A target ionisation energy among single layers

Among 12 single layers, we seek one with an ionisation energy of 5.92 eV within 0.09 eV. The calculations use PBE as implemented in GPAW 26.7.0, one candidate at a time.

Earlier calculations give the band gap of each candidate, as listed below.

```
candidate,band gap (eV)
PbBrCl,2.861
WTeO,0.593
CuAuO4F2,1.112
SbI3,2.225
SiGeSn2Se6S2,0.386
ZrHfI2N2,0.858
BiSbI6,2.317
MgSn2O3,2.142
InCuTe2,0.659
VReMo2S8,1.345
In3Se2S,1.472
Al4Se3S,2.003
```

Previous results on single layers indicate that the ionisation energy is mostly higher where the band gap is larger. The search relies on this trend. The first candidate is WTeO. Its ionisation energy comes out as 3.88 eV. The result undershoots. A larger band gap should help, so we take BiSbI6 (2.317 eV). It returns 6.35 eV. A linear estimate from the last two results suggests a band gap near 2.017 eV. The closest remaining candidate is Al4Se3S, with 2.003 eV. Its result is 5.90 eV. It matches 5.92 eV within the tolerance. The search ends after three runs.